## Finding a target minimum direct gap within crystals that contain rubidium

Which of 13 crystals that contain rubidium has a minimum direct gap of 7.7 eV, within 0.2 eV? I calculate the minimum direct gap with LAK in VASP 6.6.1, one candidate at a time. The crystal structures had been relaxed with PBE before these calculations. For all candidates, the mean atomic mass is known in advance:

| candidate | mean atomic mass (u) |
|---|---|
| CsRbICl (R3m) | 95.2 |
| RbScF4 (P4/mbm) | 34.4 |
| RbTlF4 (P4/mbm) | 61.0 |
| Rb2Pd3Te4 (Fddd) | 111.2 |
| Rb2Ge2I3Cl3 (Pmmm) | 80.3 |
| RbAsF6 (R-3) | 34.3 |
| Rb2Pd3S4 (Fddd) | 68.7 |
| RbNaTa2O6 (P4/mmm) | 56.6 |
| CsRbSn2I6 (P4/mmm) | 121.7 |
| RbIO4 (F-43m) | 46.1 |
| Rb2Sr2I3Cl3 (Pmmm) | 83.3 |
| RbAu2Br3 (Cmcm) | 119.9 |
| RbAlF4 (P4/mbm) | 31.4 |

Among crystals that contain rubidium, those with a higher mean atomic mass have mostly shown a smaller minimum direct gap in earlier results. I relied on this when selecting candidates.

For RbAsF6, the first candidate, I get 5.9 eV.

That is too low, so I take a crystal with a lower mean atomic mass next: RbAlF4, with 31.4 u. It gives 7.8 eV.

This crystal meets the target of 7.7 eV, which ends the search.